Setting the change in volume per atom of Ca4SbBr2N (I-4m2) through the pressure

The pressure is sought at which the change in volume per atom of Ca4SbBr2N (I-4m2) reaches −3.252 %, within 0.400 %. This is answered by calculations with revPBE+D3(BJ) in CP2K. Runs are possible only at 1, 2, 3 and 4 GPa.

The first run is made at 4 GPa. It gives −7.951 %.

Too low a value was returned by the first run. That run had been made at an extreme setting. For this reason the remaining candidates all lie on one side, and 2 GPa is taken next. The result is −4.387 %.

A straight line through the last two results points to about 1.4 GPa. The closest available setting, 1 GPa, gives −2.319 %.

Between 1 GPa and 2 GPa, no further settings are available. The target of −3.252 % falls between their results, but neither is within the tolerance. The closer value, −2.319 %, is given by 1 GPa. By a straight line between the two results, the target would be reached at about 1.5 GPa.